Calculations with r2SCAN in the unnamed plane-wave code are used to find, among 10 crystals of space group I-4, one with an effective hole mass of 0.19 mₑ within 0.02 mₑ. Each calculation treats a single candidate.

Values of the minimum direct gap are available for every candidate from prior calculations. They are given in the table.

| candidate | minimum direct gap (eV) |
|---|---|
| Al4GaSb5 | 1.68 |
| CuAg2PS4 | 1.61 |
| MgCdSi2P4 | 1.73 |
| Na2GaInS4 | 2.84 |
| ZnAlGaSe4 | 2.54 |
| BeCdSi2As4 | 1.54 |
| ZnAg2GeTe4 | 0.41 |
| Al4SeC2S | 1.87 |
| CdCuAgSiTe4 | 0.62 |
| Li2GaInS4 | 3.10 |

Among crystals of space group I-4, a larger minimum direct gap has mostly gone with a larger effective hole mass in earlier results, and the choice is made accordingly.

The first calculation, for Al4SeC2S, yields an effective hole mass of 0.46 mₑ. The result exceeds the target. The next candidate is therefore CdCuAgSiTe4, whose minimum direct gap is smaller at 0.62 eV. Its result is 0.21 mₑ. The crystal thus meets the target of 0.19 mₑ, and no further candidate is examined.